Which of 12 crystals that contain germanium has a Debye temperature of 230.09 K, within 20.00 K? To find out, we calculate the Debye temperature of one candidate after another with r2SCAN+rVV10 in the unnamed plane-wave code. The mean atomic mass of each candidate is already known and is listed in the following table.

\begin{tabular}{lrr}
\hline
candidate & structure & mean atomic mass (u) \\
\hline
Ge3Pb & P-4m2 & 106.3 \\
GeSn2Se2S & P3m1 & 83.3 \\
MgZnGe2O6 & R3 & 33.1 \\
SiGe & wurtzite & 50.4 \\
Ba2ZrGeO6 & Amm2 & 53.5 \\
Ge3Sn & P-4m2 & 84.1 \\
ZrGePb2O6 & Amm2 & 67.4 \\
SiGe3 & P-4m2 & 61.5 \\
MgGeO3 & R-3 & 29.0 \\
Sr2HfGeO6 & Fm-3m & 52.2 \\
Ge2SeS & R-3m & 64.1 \\
HfGeSn2O8 & Pm & 51.4 \\
\hline
\end{tabular}

Among crystals that contain germanium, a higher mean atomic mass has mostly gone together with a lower Debye temperature in earlier results. The search uses this as a guide.

The first candidate is Ba2ZrGeO6, and its Debye temperature comes out as 494.94 K. This is too high, so a crystal with a higher mean atomic mass is next: Ge3Sn, whose mean atomic mass is 84.1 u. It gives 311.57 K. From a linear estimate through the last two results, the target lies near a mean atomic mass of 97.7 u. The closest remaining candidate is Ge3Pb, at 106.3 u, which gives 242.01 K. It matches the target of 230.09 K within the tolerance, and the search stops after three runs.